One candidate at a time, PBE+D3(BJ) calculations in the unnamed plane-wave code give the maximum zone-centre phonon frequency without LO shift of 13 crystals of space group P2/m, until one reaches 375 cm⁻¹ within 4 cm⁻¹. Each candidate's mean nearest-neighbour distance, as obtained in earlier calculations, is given in the table.

| candidate | mean nearest-neighbour distance (Å) |
|---|---|
| VPtS4 | 2.37 |
| ZrHfS4 | 2.54 |
| HfTaSe4 | 2.61 |
| Bi4Te3S3 | 2.86 |
| As4Te3S3 | 2.58 |
| In4Te3S3 | 2.69 |
| ZrPtSe2S2 | 2.50 |
| TaBiBr8 | 2.59 |
| TaSbBr8 | 2.56 |
| TaPBr8 | 2.49 |
| ZrHf2TiS8 | 2.50 |
| In4Se3S3 | 2.63 |
| PtReS4 | 2.38 |

In crystals of space group P2/m, earlier results link a larger mean nearest-neighbour distance mostly to a lower maximum zone-centre phonon frequency without LO shift. This trend guides which candidate comes next.

1. First, In4Te3S3 is calculated: 260 cm⁻¹.
2. This is too low, so a crystal with a smaller mean nearest-neighbour distance is next: PtReS4, at 2.38 Å. It gives 377 cm⁻¹.

With the target of 375 cm⁻¹ met within tolerance, this crystal ends the search. In total, two runs were made.